# KNbO3 (cubic perovskite) and biaxial strain in the (001) plane: a step-by-step search for a wanted in-plane stress

Our question is at what biaxial strain in the (001) plane the in-plane stress of KNbO3 (cubic perovskite) reaches -10.854 GPa, allowing a tolerance of 0.900 GPa. To answer it, we run calculations with PBEsol in VASP. Only -2, -1, +1 and +2 % are available as settings for the runs, and any answer must be chosen from among them.

The first run is made at -1 % and gives a value of -4.901 GPa.

Because the current value is too high, we need to push it the other way. Here a basic physical fact helps: more stretching needs more tensile stress. Following it, we choose -2 % and obtain -10.449 GPa. That result is close enough to the target, -10.854 GPa, and the search ends after two runs.